Calculations with PBEsol in the unnamed code are used to locate the volume per atom at which the pressure of Ti (Pm-3m) reaches 13.2 GPa to within 1.0 GPa. Runs are limited to 15.462, 16.68, 16.731, 17.459, 17.57, 18.273 and 18.976 Å³, and no intermediate settings are available.

At 16.68 Å³, the starting point, the result is 4.3 GPa. Physically, a smaller volume means a higher pressure. As the value so far is too low, the next run was made with 15.462 Å³, which yields 13.1 GPa. The result is within the tolerance of the target value, so no further runs are needed.